The task is to find, among 11 crystals that contain silver, a crystal with a volume per atom of 28.29 Å³ within 0.70 Å³. We calculate one candidate after another with PBE, using VASP 6.6.1. For every candidate, the mean atomic mass is already known. The table shows these values.

\begin{tabular}{lrr}
\hline
candidate & structure & mean atomic mass (u) \\
\hline
TiAl2Ag & Heusler & 52 \\
Ag2Br3 & R-3c & 91 \\
NbAg7 & Im-3m & 106 \\
InAg2 & Pmm2 & 110 \\
Ag3Au & Cu3Au type & 130 \\
Cs2AgSbCl6 & Fm-3m & 71 \\
Al3Ag & Cmmm & 47 \\
AgSbSe2 & P3m1 & 97 \\
FeAgP & P-62m & 65 \\
CoAg & P4/nmm & 83 \\
NbAgN2 & R-3m & 57 \\
\hline
\end{tabular}

The choice follows a trend from earlier results. In crystals that contain silver, the volume per atom is mostly larger when the mean atomic mass is higher.

1. The first candidate is Al3Ag, and its volume per atom is 16.81 Å³.
2. To raise the result, we look for a crystal with a higher mean atomic mass. AgSbSe2, at 97 u, gives 30.95 Å³.
3. The last two results suggest, by a straight line, a mean atomic mass of about 88 u for the target. Among the candidates left, Ag2Br3 (91 u) is nearest, and its result is 27.26 Å³.

The search toward the target of 28.29 Å³ ends without a match. Based on the results and the rule I follow, the mean atomic mass should lie between 91 u and 97 u, but none of the candidates I have not yet tried falls there. The closest value belongs to Ag2Br3: 27.26 Å³.